This entry determines the biaxial strain in the (001) plane at which the effective hole mass of Li3Ag2F5 (Immm) reaches 2.117 mₑ, within 0.020 mₑ, using r2SCAN calculations in the unnamed code. The geometries used here come from an earlier relaxation with PBEsol. The data cover the settings -1.6, -0.8, 0, +0.8 and +1.6 % and no others.

The first run, at +0.8 %, gives 2.441 mₑ.

The result exceeds the target. To find the direction, a second run follows at 0 % and yields 2.323 mₑ.

On a straight line through the previous two results the target falls at about -1.40 %. Running at -1.6 %, the nearest setting, gives 2.118 mₑ.

With that, the result lies within the tolerance, and the search stops after three runs.